For ZnS (zinc blende), I searched for the biaxial strain in the (111) plane that gives a minimum direct gap of 2.42 eV within 0.01 eV, using calculations with rSCAN in GPAW 26.7.0. All structures were taken from an earlier relaxation with PBE. My calculations are limited to the settings -2, -1, 0, +1 and +2 %.

My first run, at 0 %, gave 2.54 eV. The first result was too high. To see which direction would bring it down, I also calculated at +1 % and got 2.42 eV. The result is within the tolerance, which ended the search after two runs.